The search covers 11 point defects in crystals that contain nitrogen. Its aim is a substitution energy of 5.334 eV, within 0.300 eV. Each step is one calculation with PBEsol in the unnamed plane-wave code.

Earlier calculations give the distance to the site's neighbours of each candidate. The table lists these values.

```
candidate,crystal structure,defect,mean distance to neighbours (Å)
AlN,wurtzite,"Se-doped, cell of 48 atoms",2.3284
Hf2TiN3,P2_1/m,"O-doped, cell of 24 atoms",2.2863
W2N3,–,"O-doped, sheet, cell of 35 atoms",2.0578
TiN,rock salt,"Lu-doped, cell of 32 atoms",2.1919
HfN,NiAs type,"O-doped, cell of 48 atoms",2.2959
Hf3TiN4,C2/m,"O-doped, cell of 48 atoms",2.2935
Zr4HfN4,I4/m,"Bi-doped, cell of 36 atoms",2.4597
ZrHfN2,P-6m2,"Mo-doped, cell of 36 atoms",2.2170
VMoN2,P-6m2,"Ta-doped, cell of 36 atoms",2.1232
NbN,WC type,"Sb-doped, cell of 36 atoms",2.3740
ZrN,rock salt,"Ta-doped, cell of 54 atoms",2.2294
```

Among point defects in crystals that contain nitrogen, a larger distance to the site's neighbours mostly goes with a higher substitution energy. This rule comes from earlier results. It is used to pick the next candidate.

1. The search starts with O-doped W2N3. The result is −3.028 eV.
2. A result that is too low calls for a larger distance to the site's neighbours. The candidate Sb-doped NbN has 2.3740 Å. It yields 5.301 eV.

This crystal is the one that was looked for.